# Finding a target mean nearest-neighbour distance among crystals that contain gallium

To find a crystal with a mean nearest-neighbour distance of 2.694 Å, within 0.030 Å, candidates from a set of 15 crystals that contain gallium are calculated one by one. The calculations use PET-OMAD-S in UPET 0.3.1.

The search uses the mean atomic mass of each candidate, already known and given in this table.

```
candidate           mean atomic mass (u)
Ga2In2SbP3 (Amm2)                  72.97
AlGa2InAs2N2 (Cm)                  57.39
Ga2InSb3 (I-4m2)                  103.26
Li4AlGa3C4 (P-43m)                 26.00
MgGaAu2 (P6_3/mmc)                121.99
Ga3In3Sb5N (Cm)                    98.04
AlGa2In2N5 (Imm2)                  46.61
Ga6SbAsP4 (C222)                   61.58
Ga3BiP2 (I-4m2)                    80.02
Ga3Os (P4_2/mnm)                   99.85
MgGa2O4 (spinel)                   32.54
Al2GaIn3AsP5 (Cm)                  58.16
GaBAs2 (P-4m2)                     57.59
GaHO2 (Pmn2_1)                     25.68
Ga3In5Te8 (C2)                    112.75
```

For crystals that contain gallium, the mean atomic mass and the mean nearest-neighbour distance have mostly risen together in earlier results. Those with a higher mean atomic mass tend to have a larger mean nearest-neighbour distance, and this guides the choice.

First, AlGa2InAs2N2 is calculated. Its mean nearest-neighbour distance is 2.109 Å.

To bring the result up, the search picks a crystal with a higher mean atomic mass: Ga3In5Te8 (112.75 u). It gives 2.844 Å.

Drawing a straight line through the last two points gives a mean atomic mass of roughly 101.45 u for the target, and the nearest remaining candidate, Ga3Os (99.85 u), yields 2.450 Å.

A linear estimate from the last two results places the target near a mean atomic mass of 107.84 u. The closest remaining candidate is Ga2InSb3, at 103.26 u. It gives 2.683 Å.

This crystal fits the search, and no further candidates are needed.